At which strain along [0001] under uniaxial stress does the maximum zone-centre phonon frequency without LO shift of CuSn (NiAs type) come to 278.25 cm⁻¹, within 3.00 cm⁻¹? This is answered with calculations using PBEsol in the unnamed code. The choice is limited to -4.5, -3, -1.5 and 0 %, because runs were possible only at these settings.

The first run, at 0 %, gives 238.86 cm⁻¹. With the first run at the limit of the range and its value too low, only the settings on the far side were left to try. −1.5 % came next and gave 256.83 cm⁻¹. A linear estimate from the last two runs puts the target at about −3.3 %, so the next run is at −3 %, the nearest setting available. It gives 276.46 cm⁻¹. This is within the tolerance, so the search ended after three runs.